**Strain along [110] under uniaxial stress and the transverse strain of LiLaAg2 (P4/mmm)**

Calculations with rSCAN in VASP show at which strain along [110] under uniaxial stress the transverse strain of LiLaAg2 (P4/mmm) comes to 0.70 %, within 0.07 %. Only the settings -1.6, -0.8, +0.8 and +1.6 % are available for runs.

The first run, at +1.6 %, gives -0.68 %. A value that is too low calls for a change of setting. Since a crystal that is stretched in one direction usually shrinks across it, the change went toward +0.8 %. This gave -0.34 %.

Drawing a straight line through the last two results gives about -1.65 %. The run at -1.6 %, the nearest setting, yields 0.69 %. The result lies within the tolerance. No further runs are needed.